The aim is to find the biaxial strain in the (0001) plane at which the density of GeSn2Se6 (P-31m) reaches 5.60 g/cm³, within 0.01 g/cm³. Calculations with r2SCAN+D3(BJ) in VASP 6.6.1 answer this. Calculations could be carried out at -1.2, 0, +1.2 and +2.4 % and at no other settings.

The first run, at 0 %, gives 5.73 g/cm³. The result so far is too high. It is known that stretching a crystal usually lowers its density. The next run therefore uses +1.2 %. It gives 5.64 g/cm³.

Moving further in the same direction, we run at +2.4 %. It returns 5.58 g/cm³. Neither +1.2 % nor +2.4 % gives a result within the tolerance. Their results lie on opposite sides of the target of 5.60 g/cm³. The closest value is 5.58 g/cm³, from +2.4 %. Linear interpolation between them gives approximately +2.0 %.